Finding the share of Al replaced by Sc at which AlGaO3 (Cm) reaches a target density

Target: a density of 4.50 g/cm³ (tolerance 0.01 g/cm³) for AlGaO3 (Cm), to be reached by adjusting the share of Al replaced by Sc. Method MACE-MPA-0, code MACE. No settings other than 0, 25, 50, 75 and 100 % can be run.

At 0 %, the result is 4.67 g/cm³. The value from the first run, taken at a range limit, exceeds the target. The search continues on the one open side with 50 %, which gives 4.57 g/cm³. A straight line through the last two runs reaches the target at about 85 %. The nearest available setting is 75 %, which gives 4.50 g/cm³. This matches the target within tolerance. Three runs in total.